The question here is which of 11 crystals that contain selenium has a maximum zone-centre phonon frequency without LO shift of 328 cm⁻¹, within 6 cm⁻¹. We calculate the maximum zone-centre phonon frequency without LO shift one candidate at a time, with PET-MAD-S 1.6 in UPET 0.3.1. Earlier calculations give the volume per atom of all candidates, collected in the following table.

| candidate | volume per atom (Å³) |
|---|---|
| Mg2Cd4Te5Se (Pmm2) | 33.59 |
| Ge2Sn2Te3Se (Cm) | 29.54 |
| Hg3TeSe2 (P3m1) | 31.67 |
| Zn2CdTe2Se (P3m1) | 28.58 |
| Y4PSe3 (Pm-3m) | 23.62 |
| TlCuSeS (P-4) | 23.82 |
| Cd5HgTeSe5 (Cm) | 30.02 |
| AlCuMo2Se8 (P2) | 20.59 |
| ZnCdSeS (R3m) | 23.99 |
| Zn3Hg2Se2S3 (R3m) | 23.29 |
| Hg2SeS (Cm) | 27.94 |

Earlier results for crystals that contain selenium show that those with a larger volume per atom mostly have a lower maximum zone-centre phonon frequency without LO shift. This guides which candidate to try next. First up is ZnCdSeS. The calculation gives a maximum zone-centre phonon frequency without LO shift of 298 cm⁻¹. Below target. Going to a smaller volume per atom, we calculate Zn3Hg2Se2S3 (23.29 Å³) and get 330 cm⁻¹. That matches 328 cm⁻¹ within the tolerance, so this crystal is the one, found after two runs.